# Setting the biaxial strain in the (0001) plane to reach a chosen density in SnSeS (P3m1)

The task is to set the biaxial strain in the (0001) plane so that the density of SnSeS (P3m1) is 5.22 g/cm³, give or take 0.01 g/cm³. We use PBE+D3(BJ) calculations in VASP. The runs are limited to -1.6, -0.8, 0, +0.8 and +1.6 %.

The first result, at −1.6 %, is 5.38 g/cm³.

The result was too high, so the setting had to change. From physics, stretching a crystal usually lowers its density. This points to −0.8 %, which gave 5.34 g/cm³.

The last two runs give a linear estimate of about +1.60 %. The nearest available setting is +1.6 %. It gives 5.22 g/cm³.

That is close enough to the target of 5.22 g/cm³. The search stops here.